**Matching a target ionisation energy within a set of films with (11-20) faces that contain selenium**

Among 12 films with (11-20) faces that contain selenium, one with an ionisation energy of 5.282 eV ± 0.060 eV is sought. Each candidate is calculated in turn, using PBEsol in VASP. Earlier calculations give the following values of mean nearest-neighbour distance for the candidates.

```
candidate          crystal structure                    film  mean nearest-neighbour distance (Å)
ZnCdSeS(11-20)                   R3m                   8.1 Å                               2.3623
Sn3Te2Se(11-20)                P-3m1                   4.4 Å                               2.8350
Pb5Te4Se(11-20)                 R-3m                   4.5 Å                               2.9592
Sn2PbTe2Se(11-20)               P3m1                   6.6 Å                               2.8218
Zn4CdSe5(11-20)                  R3m                   6.1 Å                               2.4186
Sn2Pb3Se4S(11-20)                R3m                   8.5 Å                               2.7644
Cd3Se2S(11-20)                 P-3m1                   3.9 Å                               2.5350
Pb2TeSe(11-20)                  R-3m                   4.4 Å                               2.8715
ZnHgTeSe(11-20)                 P3m1                  12.9 Å                               2.5154
Zn5TeSe2S2(11-20)                R3m                   6.0 Å                               2.3514
Y3Al3Se2O7(11-20)                  –  8 Å, Se at the surface                               2.0096
Zn3SeS2(11-20)                   R3m                   7.7 Å                               2.2898
```

Among films with (11-20) faces that contain selenium, a larger mean nearest-neighbour distance mostly goes with a lower ionisation energy, according to earlier results. The search uses this. Candidate 1, Pb2TeSe(11-20): ionisation energy 4.752 eV. That is too low. Next comes a crystal with a smaller mean nearest-neighbour distance: Sn2Pb3Se4S(11-20), at 2.7644 Å. It gives 4.492 eV. Sn2Pb3Se4S(11-20) moves the value away from the target. The rule of thumb fails here, and mean nearest-neighbour distance is not the only factor. The search continues. Since the result is too low, the next candidate has a smaller mean nearest-neighbour distance. For Zn4CdSe5(11-20) (2.4186 Å), we obtain 5.671 eV. By a linear estimate from the last two results, the target lies at about 2.5327 Å in mean nearest-neighbour distance. Next is Cd3Se2S(11-20) (2.5350 Å): 5.242 eV. With a target of 5.282 eV, this crystal meets the criterion, and no further crystals are needed.